The aim was a uniaxial stress of 1.994 GPa for PtMo (Pmma), within 0.500 GPa, by varying the strain along [001] under uniaxial stress. Calculations used HSE06 in the unnamed plane-wave code. Only -1, -0.5, +0.5 and +1 % are available as settings for the runs.

The first run, at +1 %, gives 4.397 GPa. It is known that more stretching needs more tensile stress. The result so far was too high, so the next setting was -0.5 %. This gave -2.332 GPa.

A straight line through the last two runs points to about +0.46 %. The run at +0.5 %, the nearest setting, gives 2.231 GPa. The result is close enough to 1.994 GPa, so no further runs were needed.